### Screening of crystals that contain beryllium for a prescribed band gap

Which of 8 crystals that contain beryllium has a band gap of 1.20 eV, within 0.05 eV? Candidates are calculated one after another with PW91 in SIESTA 5.4.2. From previous calculations, the formation energy is available for each candidate. These values are given below.

| candidate | formation energy (eV/atom) |
|---|---|
| Be4CdS5 (R3m) | -0.94 |
| ZnBe2Cd4HgSe8 (Cm) | -0.56 |
| La2BeAs2Te (P-6m2) | -0.88 |
| Be2HgSeS2 (Imm2) | -0.67 |
| Y2BeAs2Te (P-6m2) | -0.86 |
| BeSiN2 (P-6m2) | -0.29 |
| Be12Pt (I4/mmm) | -0.11 |
| Be12Ni (I4/mmm) | 0.00 |

In choosing among the candidates, use is made of the observation that, for crystals that contain beryllium, a higher formation energy mostly goes with a smaller band gap. Be12Pt is calculated first, giving 0.00 eV. This is too low, so a crystal with a lower formation energy is taken next: Be2HgSeS2, with -0.67 eV/atom. It gives 1.24 eV. With 1.24 eV, Be2HgSeS2 meets the target of 1.20 eV. In all, two runs were made.